Finding the pressure that gives Zn (hcp) a target volume per atom

At which pressure does the volume per atom of Zn (hcp) reach 13.888 Å³, within 0.090 Å³? We answer this with PBE calculations in GPAW. Keep in mind that runs are possible only at 0, 4, 8 and 12 GPa.

We start at 0 GPa and obtain 15.260 Å³. So far the result is too high. We know that pressure lowers the volume per atom, and this tells us which side to move to. The next setting is 8 GPa, and it gives 13.869 Å³. Since this lies within the tolerance, we stop here.